Among 15 crystals that contain molybdenum, a crystal is sought whose transverse speed of sound is 3.6 km/s ± 0.1 km/s. Candidates are calculated one by one with SevenNet-0 in SevenNet 0.13.0. The mean atomic mass of each candidate, known beforehand, is given in the table.

```
candidate,structure,mean atomic mass (u)
MoB2,P6_3/mmc,39.2
Al2RuMo5,P-4m2,79.3
VW2MoC4,Pmm2,70.3
TaCo5IrMo,Amm2,95.5
VMoSi4,C2/m,43.2
WMo6,R-3,108.5
CrMoSi2,P2_1,51.0
NbMo2,Fmmm,94.9
TaMo3C4,Pm-3m,64.6
TaMnMoP3,R3,70.8
NbNi6Mo,P-6m2,67.6
TaV2MoO8,Cmmm,42.2
ZrMoN2,Pmm2,53.8
TaWMoAs3,P3m1,114.3
TiNb2Co8Mo,P3m1,66.8
```

Rule from earlier results, limited to crystals that contain molybdenum: a higher mean atomic mass mostly goes with a lower transverse speed of sound. This rule guides the choice.

Starting with MoB2, the calculated transverse speed of sound is 4.1 km/s. Since the value lies above the target, ZrMoN2 is chosen for its higher mean atomic mass of 53.8 u. It yields 3.7 km/s. This crystal is the one sought, and the search ends after two runs.